This search finds the strain along [100] under uniaxial stress that brings the band gap of B3AsN2 (I-4m2) to 2.98 eV, with a tolerance of 0.03 eV. All runs were done with GFN1-xTB in tblite. Only the settings -3, -2, -1 and 0 % can be used here, so any value in between has to be judged from these runs.

At 0 %, the result is 3.18 eV. Starting from an extreme setting, the first result was too high. Settings on that side are exhausted by definition, so we move inward to −1 %. The result there is 2.97 eV. That meets the target within the tolerance, which ends the search after two runs.